The volume per atom of SrH2 (Pnma) was calculated with SevenNet at the SevenNet-0 level for several values of the biaxial strain in the (001) plane, until a value of 14.729 Å³ was reached within 0.030 Å³. The available settings are restricted to -3.6, -2.4, -1.2 and 0 %.

A value of 14.477 Å³ resulted from the initial run at -2.4 %. The value obtained so far was too low. Since stretching a crystal usually gives it more volume, the search moved to 0 %, which gave 14.945 Å³. From a straight line through the two most recent points, the target is expected at about -1.1 %. The run at -1.2 %, the nearest available setting, yielded 14.711 Å³. With this value, the target is reproduced within the tolerance, and the search was terminated.